Which of 15 crystals that contain magnesium has a minimum direct gap of 0.99 eV, within 0.20 eV? We calculate minimum direct gap for one candidate at a time, at the G0W0@PBE level with ABINIT. The structures used here come from relaxations with PBEsol. For every candidate, mean atomic mass is known in advance:

| candidate | structure | mean atomic mass (u) |
|---|---|---|
| MgZn2S3 | P3m1 | 41.9 |
| NaMgAs | P4/nmm | 40.7 |
| MgCd2S3 | P3m1 | 57.6 |
| CaMg2Sb2 | P-3m1 | 66.4 |
| MgAl2C2 | P-3m1 | 20.5 |
| MgO | rock salt | 20.2 |
| MgHF | half-Heusler | 14.8 |
| MgSe | zinc blende | 51.6 |
| MgO | P6_3/mmc | 20.2 |
| MgZnO2 | P4/mmm | 30.4 |
| Mg3As2 | P-3m1 | 44.6 |
| MgZn2O3 | P3m1 | 33.8 |
| MgSe | rock salt | 51.6 |
| MgHg2S3 | P3m1 | 86.9 |
| BaMg2Sb2 | P-3m1 | 85.9 |

Guided by earlier results for crystals that contain magnesium, in which a higher mean atomic mass mostly accompanies a smaller minimum direct gap, the search picks candidates accordingly.

First in line is MgAl2C2, with a minimum direct gap of 3.76 eV. Next is MgCd2S3, whose mean atomic mass of 57.6 u is higher. Its result is 2.66 eV. Since the value is too high, BaMg2Sb2 is tried next, having a higher mean atomic mass of 85.9 u. It yields 2.12 eV. A higher mean atomic mass is needed, and MgHg2S3 (86.9 u) is calculated next, returning 0.77 eV. Combining the completed calculations with the search criterion places the mean atomic mass of the sought crystal between 85.9 u and 86.9 u. None of the untested candidates lies within this window. Among the crystals computed so far, MgHg2S3 came closest, with 0.77 eV.